**Finding the pressure at which Ti3V2CN4 (R3m) reaches a wanted lattice parameter a**

Using SevenNet 0.13.0 with SevenNet-l3i5, we search for the pressure at which the lattice parameter a of Ti3V2CN4 (R3m) equals 2.9519 Å, allowing 0.0020 Å. Runs can be performed at 0, 3, 6, 9 and 12 GPa, but not at any intermediate setting.

Starting at 0 GPa, we obtain 2.9735 Å.

So far the value is too high. We know that pressure usually shortens the lattice parameters, so the search continues with 6 GPa and obtains 2.9511 Å.

This is within the tolerance, so the search ends here after two runs.

Between the calculated points, a value of exactly 2.9519 Å corresponds to about 5.79 GPa.